# Adjusting pressure to reach a target mean nearest-neighbour distance for RbN3 (P4/mmm)

The task is to find the pressure at which RbN3 (P4/mmm) has a mean nearest-neighbour distance of 1.571 Å, to within 0.004 Å. I use SCAN in GPAW for the runs. In this workflow I am limited to the settings 0, 4, 8 and 12 GPa.

The first run, at 0 GPa, gives 1.649 Å. So far the result has been too high. Pressure usually brings the atoms closer together, which is why I chose 8 GPa for the next run. The result was 1.587 Å.

The last step went the right way but not far enough, so I run further on at 12 GPa. It gives 1.570 Å. The search is complete after three runs, as the result falls within the tolerance. Between the runs, the value would pass exactly 1.571 Å near 11.76 GPa.